Target: a band gap of 4.698 eV, within 0.100 eV, for one of 12 crystals that contain nitrogen. Calculations are done one at a time with GLLB-SC in GPAW. All calculations start from structures relaxed with PBEsol. The mean atomic mass, already known, is listed for each candidate:

```
candidate     structure  mean atomic mass (u)
ScN         zinc blende                    29
ZnSiN2             R-3m                    30
ScGaN2            P-4m2                    36
ZrHf2Si3N8           P1                    46
ScInN2         I4_1/amd                    47
HfSi2N4              Cc                    42
InAlN2               Cm                    42
SiGe5N8           F-43m                    36
YAl2N3            P-3m1                    31
ScAl2GaN4         P-42m                    28
TaNO             P2_1/c                    70
Sr6TeCN2         P4/mmm                    69
```

Guide for the choice: in earlier results for crystals that contain nitrogen, a higher mean atomic mass mostly comes with a smaller band gap.

For ScGaN2, taken first, the band gap is 3.547 eV. The result lies below the target. The next candidate therefore has a lower mean atomic mass: ScAl2GaN4, at 28 u, which gives 4.950 eV. On a linear estimate, the required mean atomic mass is about 29 u. The nearest remaining crystal, ScN with 29 u, gives 4.739 eV. Close enough to 4.698 eV, so this crystal is the answer. Stopped after three runs.